The target is a Young's modulus of 147 GPa, with a tolerance of 6 GPa. There are 16 crystals that contain nickel to choose from. We calculate them one at a time, with SevenNet-0 in SevenNet 0.13.0.

We already know the formation energy for every candidate from earlier calculations. Here they are.

```
candidate	structure	formation energy (eV/atom)
In2NiAuPd2	P3m1	-0.34
NiW3	Fm-3m	0.06
FeNiPdPt	Pmmm	-0.11
NiCuSn2	Pnnm	-0.15
TiCoNiSi6	P3m1	-0.40
Mn2ZnNi	P4/mmm	-0.05
Fe3Co2Ni7	P-4m2	-0.02
CoNi2Pt2Si4	P3m1	-0.41
Co3Ni3Pt2	Pm	0.05
FeCoNi	Imm2	-0.04
NiPdRu2Si4	Pm	-0.60
NiPdSi	P3m1	-0.50
Ti3TaAl6Ni2	P2/m	-0.51
LiNi3Cu3Sn	Amm2	-0.06
Fe5Ni3	C222	-0.06
Co2NiPt	Pmmm	-0.01
```

For crystals that contain nickel, a higher formation energy mostly goes with a higher Young's modulus. Earlier results show this. It helps us pick the next candidate.

We start with Co3Ni3Pt2. The calculation gives 217 GPa. This result is too high. So we pick a crystal with a lower formation energy. We choose In2NiAuPd2, whose formation energy is -0.34 eV/atom. It gives 34 GPa. A straight line through the last two results puts the target at a formation energy of about -0.10 eV/atom. Of the remaining candidates, FeNiPdPt comes nearest (-0.11 eV/atom), and it gives 151 GPa. So this crystal matches the target of 147 GPa. We can stop the search now.